Goal: a mean nearest-neighbour distance of 1.889 Å for Mg2SiSnN4 (I-4), within 0.001 Å, by varying the biaxial strain in the (001) plane. All runs use PET-OMAD-S in UPET. The available settings are -2, -1, 0, +1 and +2 %. Runs at other settings are not possible.

Starting at 0 %, the result is 1.886 Å. With the value too low, the search moves toward +1 % because stretching a crystal usually moves its atoms apart. That run gives 1.889 Å. That is close enough to 1.889 Å, and no further runs are made.